## Selection of crystals of space group C2 that contain nitrogen by Young's modulus

For 12 crystals of space group C2 that contain nitrogen, the Young's modulus is calculated successively with SevenNet-0 in SevenNet until one is found with a value of 219.60 GPa, within 6.00 GPa. Previous calculations have established the volume per atom of each candidate, and these values are summarized in the table.

| candidate | volume per atom (Å³) |
|---|---|
| Si3Ge2SnN8 | 11.3 |
| Sc4N3F3 | 13.0 |
| Y2Sc4AlIn3N10 | 12.3 |
| Y2Sc2AlInN6 | 12.4 |
| ZrHfN2 | 12.0 |
| Zr6Hf4VAlN12 | 11.6 |
| ScInN2 | 12.2 |
| HfSi3Ge2N8 | 11.2 |
| ZrSi3Ge2N8 | 11.3 |
| Zr2Hf2TiAlN6 | 11.2 |
| Si3Sn3N8 | 12.5 |
| ZrHf5N2 | 17.7 |

Earlier results for crystals of space group C2 that contain nitrogen show that those with a larger volume per atom mostly have a lower Young's modulus, and this tendency guides the choice of candidates.

The first calculation concerns Si3Ge2SnN8 and yields a Young's modulus of 239.84 GPa. This result is too high, so a crystal with a larger volume per atom is taken next: ZrHfN2, whose volume per atom is 12.0 Å³. It gives 257.80 GPa. For ZrHfN2, the result moved away from the target in spite of the rule of thumb. Evidently the volume per atom is not all that matters, and further candidates are considered. As the result is too high, Si3Sn3N8 is chosen next, its volume per atom of 12.5 Å³ being larger. It produces 170.37 GPa. According to a straight line through the two most recent results, the target corresponds to a volume per atom of about 12.2 Å³. The candidate closest to this value is ScInN2, with 12.2 Å³, and it produces 216.16 GPa. Accordingly, this is the crystal sought, and no further candidates need to be examined.